Which of the 14 crystals of space group R3m that contain silicon has a density within 0.20 g/cm³ of 7.08 g/cm³? I calculated the candidates in turn with SevenNet-l3i5, using SevenNet 0.13.0.

Below, the candidates are listed with their mean atomic mass, known in advance.

\begin{tabular}{lr}
\hline
candidate & mean atomic mass (u) \\
\hline
Si9Sn7 & 68 \\
SiGe13 & 69 \\
CoPdRu2Si8 & 49 \\
CoIrRu2Si8 & 56 \\
Zn2Si2C3 & 32 \\
CoNiRu2Si8 & 45 \\
NiPtRu2Si8 & 57 \\
ZrSi7C8 & 24 \\
Si11Ge3 & 38 \\
Pt4Si3Ge & 117 \\
SiC & 20 \\
CoPtRu2Si8 & 57 \\
CoNiPt2Si8 & 61 \\
Si7SnC8 & 26 \\
\hline
\end{tabular}

For crystals of space group R3m that contain silicon, previous results indicate that the mean atomic mass and the density tend to rise together: where the mean atomic mass is higher, the density is mostly higher as well. This informs the order of candidates.

For the first candidate, CoIrRu2Si8, the density comes out as 6.48 g/cm³. Too low, so CoNiPt2Si8 was next, as its mean atomic mass of 61 u is higher. The result was 7.00 g/cm³. That matches the target of 7.08 g/cm³, so this crystal is the one looked for.